**Adjusting pressure to set the minimum optical phonon frequency of ZnCdSeS (P3m1)**

Target: minimum optical phonon frequency of ZnCdSeS (P3m1) equal to 42 cm⁻¹, tolerance 1 cm⁻¹. Variable: pressure. Method: PBEsol. Program: VASP. Runs are available only at the following settings: 0, 2, 4 and 6 GPa.

The first run is made at 0 GPa and gives 44 cm⁻¹.

Run 1 was made at an extreme setting, and its result was too high. The search therefore continues on one side only, with 2 GPa. Result: 41 cm⁻¹.

The search is terminated: the tolerance is satisfied after two runs.

Interpolation between the runs gives exactly 42 cm⁻¹ at about 1.33 GPa.